This entry tracks the search for the biaxial strain in the (001) plane that brings the mean nearest-neighbour distance of Si13Ge3 (Cm) to 2.371 Å, within 0.002 Å, using PBE calculations in GPAW. Keep in mind that results exist only at -1.6, -0.8, 0, +0.8 and +1.6 %.

Starting at 0 %, we get 2.377 Å.

The value so far is too high. Since stretching a crystal usually moves its atoms apart, the next setting to try is -0.8 %, which gives 2.368 Å.

Between the neighbouring settings -0.8 % and 0 % the result passes the target of 2.371 Å, but both miss it by more than the tolerance. So no setting fits. The closest one is -0.8 %, with 2.368 Å, and a straight line between the two results crosses the target at about -0.53 %.